At what biaxial strain in the (001) plane does ZnTe (zinc blende) reach a strain normal to the plane of -1.082 %, to within 0.100 %? To find out, we run PBEsol calculations in GPAW 26.7.0 at several settings. Calculations are possible at -1, -0.5, +0.5 and +1 %, and at no other settings.

Our first setting is +0.5 %, which gives -0.564 %. Running +1 % next gives -1.135 %. This setting was chosen because the value was too high and a crystal that is stretched in a plane usually gets thinner across it.

This meets the target within the tolerance. The search took two runs in total. For exactly -1.082 %, interpolation between the runs gives a setting of roughly +0.954 %.